Find one of 12 crystals of space group Pm-3n whose lattice parameter a is 5.12 Å, within 0.03 Å. You compute the candidates one after another using PET-OMat-S in UPET.

You start from the known mean atomic masses of the candidates, listed below.

```
candidate  mean atomic mass (u)
MgNi3O4                    33.0
In3Au                     135.4
Mn3Ge                      59.4
V3Si                       45.2
Nb3Ir                     117.7
Nb3Si                      76.7
V3As                       56.9
Ta3Sb                     166.2
VGa3                       65.0
Nb3As                      88.4
Ta3Si                     142.7
V3Sn                       67.9
```

For crystals of space group Pm-3n, previous calculations show that mean atomic mass and lattice parameter a mostly rise together. A higher mean atomic mass thus points to a larger lattice parameter a, and we choose accordingly.

You start with Nb3Ir, which gives 5.18 Å. That is too high, so the next candidate has a lower mean atomic mass: Nb3Si, with 76.7 u. It gives 5.13 Å. That matches the target of 5.12 Å, and the search ends after two runs.